Calculations with PBEsol in SIESTA locate the thickness of a film with (11-20) faces that brings the mean nearest-neighbour distance of CaCu2S2 (P-3m1) to 2.3400 Å, within 0.0030 Å. The computed data cover only the settings 3.8, 7.7, 11.5 and 15.4 Å.

Initially, at 7.7 Å, the value is 2.3644 Å. To learn which way lowers the value, which is too high, a second run at 11.5 Å follows, with 2.3865 Å.

The last step went the wrong way, so 3.8 Å, on the other side, is next, giving 2.3416 Å. The target of 2.3400 Å is thus met within the tolerance.